We want to find the strain along [1-100] under uniaxial stress at which ZnCuO2 (P3m1) has a Fermi velocity of 2.220 ×10⁵ m/s, to within 0.003 ×10⁵ m/s, using r2SCAN calculations in VASP 6.6.1. Calculations are available only at the following settings: -2, -1, 0, +1 and +2 %.

A first calculation at -1 % yields 2.230 ×10⁵ m/s. Being above the target, this result calls for a second run to find the trend. At -2 % we obtain 2.238 ×10⁵ m/s.

A straight line through the last two runs reaches the target at about +0.2 %. The nearest available setting is 0 %, which gives 2.213 ×10⁵ m/s. Between -1 % and 0 % the result passes through 2.220 ×10⁵ m/s, but no available setting lies close enough to it. The best we can offer is 0 %, which gives 2.213 ×10⁵ m/s. If the results change linearly between the two settings, the target would be met at about -0.4 %.